**Setting the band gap of Sc5Al3N8 (R-3m) by adjusting the strain along [1-100] under uniaxial stress**

The aim is to find the strain along [1-100] under uniaxial stress at which the band gap of Sc5Al3N8 (R-3m) equals 0.20 eV to within 0.01 eV. I use PBEsol calculations carried out with VASP. I could only run calculations at -4.5, -3, -1.5 and 0 %, so the answer is restricted to these settings.

I start at -3 % and obtain 0.28 eV. This is too high, and a single run does not show which direction to take, so I run a second calculation at 0 %. It gives 0.33 eV. Since the last step went the wrong way, I run at -4.5 % on the other side and find 0.20 eV. The result agrees with 0.20 eV within the tolerance, which concluded the search. In total I made three runs.